The task is to find the biaxial strain in the (001) plane that brings the density of SiGe3O8 (C2) to 3.618 g/cm³, within 0.009 g/cm³. Each run is a PET-MAD-S 1.6 calculation in UPET. Runs are available only at -1, 0, +1 and +2 %.

At 0 %, the first run yields 3.551 g/cm³. At this point the value is too low. A known fact helps here: stretching a crystal usually lowers its density. It points the search toward -1 %. The value for -1 % is 3.614 g/cm³. This falls within the tolerance. No further runs are needed.